# A search among silicon-doped crystals for a prescribed maximum gap near the Fermi level

From a pool of 11 silicon-doped crystals, one candidate at a time is calculated with LDA in GPAW, with the goal of finding a maximum gap near the Fermi level of 3.86 eV to within 0.10 eV. The candidates are listed below together with their change in volume per atom, as obtained in earlier calculations.

```json
[
  {"candidate": "Al3BN4", "crystal structure": "P-43m", "defect": "Si-doped, cell of 32 atoms", "change in volume (%)": 2.30},
  {"candidate": "Al4GaP5", "crystal structure": "I-4", "defect": "Si-doped, cell of 30 atoms", "change in volume (%)": 0.86},
  {"candidate": "ScAlN2", "crystal structure": "R3m", "defect": "Si-doped, cell of 28 atoms", "change in volume (%)": 5.04},
  {"candidate": "AlCuSe2", "crystal structure": "I-42d", "defect": "Si-doped, cell of 32 atoms", "change in volume (%)": 0.48},
  {"candidate": "CaF2", "crystal structure": "fluorite", "defect": "Si-doped, cell of 24 atoms", "change in volume (%)": 1.24},
  {"candidate": "CuAsN2", "crystal structure": "I-42d", "defect": "Si-doped, cell of 32 atoms", "change in volume (%)": -1.41},
  {"candidate": "C", "crystal structure": "diamond", "defect": "Si-doped, cell of 54 atoms", "change in volume (%)": 3.06},
  {"candidate": "Al3Ga4As7", "crystal structure": "Cm", "defect": "Si-doped, cell of 28 atoms", "change in volume (%)": 0.07},
  {"candidate": "Ga2AsP", "crystal structure": "P-4m2", "defect": "Si-doped, cell of 32 atoms", "change in volume (%)": -0.21},
  {"candidate": "GaP", "crystal structure": "zinc blende", "defect": "Si-doped, cell of 32 atoms", "change in volume (%)": 0.46},
  {"candidate": "GeC7", "crystal structure": "P-43m", "defect": "Si-doped, cell of 64 atoms", "change in volume (%)": -0.53}
]
```

For silicon-doped crystals, earlier data suggest that the maximum gap near the Fermi level is mostly larger where the change in volume per atom is larger, which is used to direct the search.

We begin with Si-doped Al3Ga4As7, for which the maximum gap near the Fermi level is 0.92 eV. The result is below the target, so Si-doped C, with a larger change in volume per atom of 3.06 %, is calculated next and gives 3.81 eV. Agreement with 3.86 eV is achieved within the tolerance, identifying this crystal as the one sought.